## Finding the pressure at which Ga4GeO8 (C2/m) reaches a set band gap

For Ga4GeO8 (C2/m), find the pressure at which the band gap comes to 2.19 eV within 0.04 eV. Each run is a calculation with PBE in Quantum ESPRESSO. Only the following settings are available: 0, 3, 6 and 12 GPa.

The first run, at 0 GPa, gives 2.03 eV. Result of the first run: too low, at an extreme setting. That leaves the settings on one side only. Next: 3 GPa, which gives 2.20 eV.

Since this lies within the tolerance of the target value, no further runs are needed. An interpolation between the runs puts exactly 2.19 eV at about 2.82 GPa.